This section searches 13 crystals of space group P31m that contain nitrogen for an effective electron mass of 1.030 mₑ, within 0.040 mₑ. Each candidate is calculated in turn with r2SCAN in the unnamed code.

Previous calculations provide the band gap of all candidates. The table below lists them.

```
candidate      band gap (eV)
AlGa2In3N6             0.948
Al5GaN6                4.404
Al2GaIn3N6             1.178
GaIn2B3P3N3            0.312
Al6PN5                 3.856
Ga6P5N                 1.056
Sc3Al3In5BN12          1.381
ScIn5N6                0.987
Sc6AsN5                2.143
ZrTi2Zn3N6             1.691
B6PN5                  4.041
Sc3Al3GaB5N12          2.557
Ga6AsN5                1.440
```

The choice of candidates is guided by earlier results. For crystals of space group P31m that contain nitrogen, those with a larger band gap mostly have a larger effective electron mass. The search starts with Ga6AsN5. The result is 0.149 mₑ. Too low a value calls for a larger band gap. The next candidate is Sc3Al3GaB5N12, at 2.557 eV. The result is 1.268 mₑ. A linear estimate from the last two results gives a band gap of about 2.319 eV. The closest remaining candidate is Sc6AsN5, with 2.143 eV. Its result is 1.043 mₑ. This is within the tolerance. This crystal is the one sought.